At which strain along [010] under uniaxial stress does the mean nearest-neighbour distance of Ge2SiN4 (Pm) reach 1.766 Å, within 0.001 Å? Calculations with LDA in CP2K answer this. The data set covers -2, -1, 0, +1 and +2 % and no other settings.

At -2 %, the first run gives 1.758 Å. Because stretching a crystal usually moves its atoms apart, a value that is too low calls for a move to -1 %. The run with -1 % gives 1.763 Å. A straight line through the last two runs reaches the target at about -0.4 %. The nearest available setting is 0 %. It gives 1.767 Å. The target is met within the tolerance. The search ends after three runs.